We search 10 crystals of space group Fm-3m that contain oxygen for one with a minimum direct gap of 4.06 eV, within 0.10 eV, and calculate each candidate in turn with r2SCAN in VASP.

Earlier calculations give the formation energy for every candidate, as the following table shows.

| candidate | formation energy (eV/atom) |
|---|---|
| Li2NbBiO6 | -1.854 |
| Ba2BiPO6 | -2.351 |
| LaLuAl2O6 | -3.558 |
| ScTaGe2O6 | -2.122 |
| Sr6HfO8 | -3.230 |
| Ca2ZrHfO6 | -3.521 |
| CaV2O6 | -2.660 |
| La2ScInO6 | -3.123 |
| Ba2TiSnO6 | -2.957 |
| Ca2TiSiO6 | -3.319 |

Among crystals of space group Fm-3m that contain oxygen, a higher formation energy mostly goes with a smaller minimum direct gap, according to earlier results. This guides which candidate we try.

We begin with Ba2BiPO6 and obtain a minimum direct gap of 3.45 eV. Since the value is too low, we try Ba2TiSnO6, which has a lower formation energy (-2.957 eV/atom). It gives 3.40 eV. Ba2TiSnO6 moves the result away from the target, which shows the limits of the formation energy as a guide. We need a higher result, so we take Sr6HfO8, with a lower formation energy of -3.230 eV/atom. The calculation gives 4.10 eV. That makes this crystal the one we want, and we stop here.